We want the mean nearest-neighbour distance of MnIrSb (half-Heusler) to come to 2.6465 Å, give or take 0.0006 Å, by changing the strain along [001] under uniaxial stress. Each run is a calculation with MACE-MPA-0 in MACE 0.3.16. Only the following settings are available for runs: -2.4, -1.2, 0, +1.2 and +2.4 %.

A first calculation at +2.4 % yields 2.6525 Å.
Because stretching a crystal usually moves its atoms apart, a result that is too high points toward +1.2 %. Running at +1.2 %, we obtain 2.6493 Å.
From a straight line through the last two points we estimate +0.1 %. The closest setting available is 0 %, giving 2.6463 Å.
This result is close enough to the target of 2.6465 Å, and we stop here after three runs.